Target: density of RuMoTe2Se2 (P2/m) equal to 7.77 g/cm³ (tolerance 0.02 g/cm³). Varied: pressure. Method: PBE, VASP. Calculations are available only at 0, 1, 2 and 4 GPa.

A first calculation at 4 GPa gives 8.01 g/cm³. 2 GPa is chosen next. The value so far is too high, and pressure raises the density. The run with 2 GPa gives 7.86 g/cm³. A straight line through the last two runs reaches the target at about 0.8 GPa. The nearest available setting is 1 GPa, which gives 7.78 g/cm³. The result matches 7.77 g/cm³ within the tolerance. The search ends after three runs.

Table of runs, in the order performed:

| pressure (GPa) | density (g/cm³) |
|---|---|
| 4 | 8.01 |
| 2 | 7.86 |
| 1 | 7.78 |